Picking one of the crystals that contain niobium to match a shear modulus

Target: shear modulus equal to 35 GPa within 3 GPa, among 8 crystals that contain niobium. Method SevenNet-l3i5, code SevenNet 0.13.0, one candidate per run.

The table lists the volume per atom for each candidate, from previous calculations.

```
candidate           volume per atom (Å³)
BaSrNb2O6 (P4/mmm)                14.022
NbRuPb2O6 (P4/mmm)                13.404
NbTeF2 (P4/mmm)                   23.342
NbMoTe2Se2 (P2/m)                 26.521
TiTaNbC3 (Pm)                     10.980
TaNbW2Mo2 (Aem2)                  16.737
NbAlO4 (P2_1/c)                    9.661
TiNbO4 (Pmn2_1)                   11.483
```

Among crystals that contain niobium, a larger volume per atom has mostly gone with a lower shear modulus in earlier results, so the search uses that.

The first run, for NbRuPb2O6, gives 63 GPa.

Since the value is too high, a larger volume per atom is needed. TaNbW2Mo2, with 16.737 Å³, gives 57 GPa.

Too high. Moving to a larger volume per atom, I ran NbTeF2 (volume per atom 23.342 Å³) and got 34 GPa.

That is close enough to 35 GPa to be within the tolerance, so this crystal is the one sought.